To find the biaxial strain in the (10-10) plane that brings the minimum optical phonon frequency of AlN (P6_3/mmc) to 65.04 cm⁻¹ (tolerance 10.00 cm⁻¹), we ran a series of PBE calculations in the unnamed code. Only the settings -1.5, -0.75, 0, +0.75 and +1.5 % are accessible in the present set of runs.

The first run, at 0 %, gives 204.01 cm⁻¹. A second run at +1.5 %, made because the first value was too high and the direction not yet known, yields 62.05 cm⁻¹. No further settings were tried, as this value falls within the tolerance. The search thus required two runs. The interpolated setting for exactly 65.04 cm⁻¹ is about +1.468 %.